## Matching a target density among crystals of four elements

The aim is to find, among 9 crystals of four elements, a crystal with a density of 7.8 g/cm³ within 0.2 g/cm³. Candidates are calculated one after another with SevenNet-l3i5 in SevenNet.

The candidates and their known values of the mean atomic mass are given below.

| candidate | structure | mean atomic mass (u) |
|---|---|---|
| Al2SnPbO6 | P-3m1 | 47.59 |
| LaAl2BiO6 | P4/nbm | 49.78 |
| Co2NiRhP2 | P-62m | 56.90 |
| HfTiPb2O6 | P4/mmm | 73.68 |
| ZrSi2Ge2C | Imm2 | 50.78 |
| Ca2ZrFeO6 | Fm-3m | 32.32 |
| BaSn2PbO6 | Amm2 | 67.79 |
| NiPdPt2Ge4 | Pm | 105.72 |
| SrZrTi2O6 | R32 | 37.06 |

For crystals of four elements, earlier results suggest that the mean atomic mass and the density tend to rise together. Candidates with a higher mean atomic mass are therefore expected to have a higher density.

The search begins with ZrSi2Ge2C. Its density is 4.5 g/cm³.

This is too low, so a crystal with a higher mean atomic mass is tried next: HfTiPb2O6, whose mean atomic mass is 73.68 u. It gives 9.1 g/cm³.

A linear estimate based on the last two results points to a mean atomic mass of about 67.21 u, and BaSn2PbO6, the nearest remaining candidate at 67.79 u, yields 7.8 g/cm³.

This is the crystal that was sought, and no further candidates need to be checked.